**Finding the pressure at which NaZnHCl2 (Pmmm) reaches a chosen effective electron mass**

The aim here is to find the pressure at which the effective electron mass of NaZnHCl2 (Pmmm) reaches 0.702 mₑ, within 0.004 mₑ. This is done with calculations using PBEsol in VASP 6.6.1. No settings other than 0, 5, 10, 15 and 20 GPa can be used in the calculations.

A first run is made at 0 GPa, and it gives 0.764 mₑ. Since the first result was too high and it came from the setting at the very end of the range, the search had to move in the only direction left. This led to 5 GPa, which gave 0.723 mₑ. The last step went the right way but not far enough, so the next run goes further, to 10 GPa. This gives 0.704 mₑ. With this value inside the tolerance, the search is finished.

To make the steps easier to follow, every run described above is listed in the table below in the order it was made.

```
pressure (GPa)  electron mass (mₑ)
0                            0.764
5                            0.723
10                           0.704
```